Task: among 11 films with (10-10) faces, find one with an ionisation energy of 8.86 eV, within 0.05 eV. The ionisation energy is calculated one candidate at a time with HSE06@PBE in GPAW 26.7.0. The crystal structures were relaxed beforehand with r2SCAN.

Known from earlier calculations, the band gap values of the candidates are as follows.

```
candidate,crystal structure,film,band gap (eV)
SiSn(10-10),wurtzite,"11.0 Å, H-capped",1.3
SiC(10-10),P6_3mc,"8.0 Å, H-capped",3.8
NaLaTe2(10-10),R-3m,7.9 Å,2.6
InP(10-10),wurtzite,10.8 Å,1.6
BP(10-10),wurtzite,8.3 Å,1.5
GaAs(10-10),wurtzite,13.7 Å,1.5
CsCdBr3(10-10),P6_3/mmc,13.2 Å,4.2
HfSiO4(10-10),P6_3mc,5.1 Å,6.3
AlP(10-10),wurtzite,13.4 Å,2.5
CsICl2(10-10),R-3m,5.4 Å,3.2
HgSe(10-10),P3_121,13.5 Å,1.8
```

The choice rests on earlier results for films with (10-10) faces. There, the ionisation energy is mostly higher where the band gap is larger.

First up: AlP(10-10). Result: 6.12 eV. Too low. A crystal with a larger band gap comes next: HfSiO4(10-10), at 6.3 eV. It gives 8.89 eV. Done in two runs: this crystal is the one that was looked for.